The question is: what pressure brings the volume per atom of Se (P3_221) to 22.879 Å³, to within 0.200 Å³? The calculations use r2SCAN+D3(BJ) in GPAW. Runs can be done at 0, 2, 4 and 6 GPa, and at no other setting.

The first setting tried is 0 GPa, which gives 26.611 Å³. The next run uses 2 GPa and gives 24.225 Å³. This choice follows from two facts: the value so far is too high, and pressure lowers the volume per atom.

A straight line through the last two runs reaches the target at about 3.1 GPa. The nearest available setting is 4 GPa, and it gives 22.841 Å³. The result meets the target of 22.879 Å³ within the tolerance. The search stops here.